The question is at which biaxial strain in the (0001) plane the volume per atom of Ba2BiSbO6 (R-3) reaches 15.588 Å³, within 0.020 Å³. I answered it with HSE06 calculations in VASP. The setup allows runs at -1, -0.5, 0, +0.5 and +1 % and at no other settings.

I started at +0.5 %, which gives 15.720 Å³. The value so far is too high. Since stretching a crystal usually gives it more volume, the next run was -0.5 %, which gave 15.544 Å³.

With the target between the results at -0.5 % and +0.5 %, the next setting is 0 %, giving 15.630 Å³. There is no setting that meets 15.588 Å³ within the tolerance. The results for the neighbouring settings -0.5 % and 0 % lie on either side of it, and neither is close enough. 0 % is the closer one, at 15.630 Å³. Joining the two results with a straight line gives about -0.24 % for the target.